A survey of crystals of space group Pmmm for a prescribed mean nearest-neighbour distance

The search covers 11 crystals of space group Pmmm, of which one with a mean nearest-neighbour distance of 3.0032 Å, to within 0.0300 Å, is required. Each candidate is calculated individually with SevenNet-l3i5 in SevenNet.

The following table lists the candidates together with their known mean atomic mass.

| candidate | mean atomic mass (u) |
|---|---|
| NbCoNiIr | 101 |
| SiGePb2O8 | 54 |
| Cr3AlB4 | 28 |
| ZrTi2WO8 | 42 |
| FeCoAuPd | 105 |
| AlCuGeAs2 | 63 |
| Pb4SeS3 | 125 |
| ZnAlCuAs2 | 61 |
| HfTi2TaO8 | 49 |
| Ti2AlCu | 47 |
| CaCuSO | 38 |

Earlier results for crystals of space group Pmmm show that those with a higher mean atomic mass mostly have a larger mean nearest-neighbour distance, and this guides the choice of candidates. The first calculation, for FeCoAuPd, gives a mean nearest-neighbour distance of 2.6845 Å. Since the value falls short of the target, the next candidate should have a higher mean atomic mass. The choice falls on Pb4SeS3 (125 u), which gives 3.0109 Å. This crystal thus satisfies the criterion, and the search ends here.